Searching films that contain oxygen for a target electron affinity

Among 10 films that contain oxygen, I looked for one with an electron affinity of 4.772 eV, within 0.200 eV. I calculated the electron affinity with r2SCAN+D3(BJ) in VASP 6.6.1, one candidate at a time. All structures come from an earlier relaxation with r2SCAN, and I used them as they were. From earlier calculations I already have the band gap of every candidate. They are listed here:

| candidate | crystal structure | film | band gap (eV) |
|---|---|---|---|
| SiGeO4(001) | P-42_1m | 11.2 Å | 1.655 |
| Sb2O3(001) | Pccn | 10.8 Å | 2.077 |
| CaSO4(001) | Cmcm | 3.5 Å | 5.638 |
| LuInO3(10-11) | R-3 | 9.2 Å | 2.179 |
| BaSrO2(11-20) | P-6m2 | 9.1 Å | 1.309 |
| In2O3(100) | C2/m | 17.4 Å | 1.280 |
| NaHO(010) | P2_1/m | 5.1 Å | 3.086 |
| SiO2(100) | C222_1 | 4.3 Å | 6.405 |
| Cu2SiO4(101) | I-42m | 3.9 Å | 0.310 |
| BaO2(110) | I4/mmm | 16.0 Å | 2.721 |

Earlier results show that, among films that contain oxygen, a larger band gap mostly goes with a smaller electron affinity. This guided which candidate I tried next.

The first candidate was NaHO(010). Its electron affinity came out as 1.351 eV. The result was below the target, so the next run was In2O3(100), with its smaller band gap of 1.280 eV. It gave 5.252 eV. A straight line through the last two results puts the target at a band gap of about 1.502 eV. Of the candidates left, SiGeO4(001) comes nearest with 1.655 eV, and it gave 5.029 eV. Following a straight line through the last two results leads to a band gap of about 2.087 eV. I ran Sb2O3(001), the nearest remaining candidate at 2.077 eV, and obtained 3.294 eV. The search ended with no crystal found. From the rule I followed and the values collected so far, I expected the band gap of the wanted crystal to fall between 1.655 eV and 2.077 eV. No candidate left untried has a band gap in that interval. Of the crystals I did compute, SiGeO4(001) came closest, with 5.029 eV.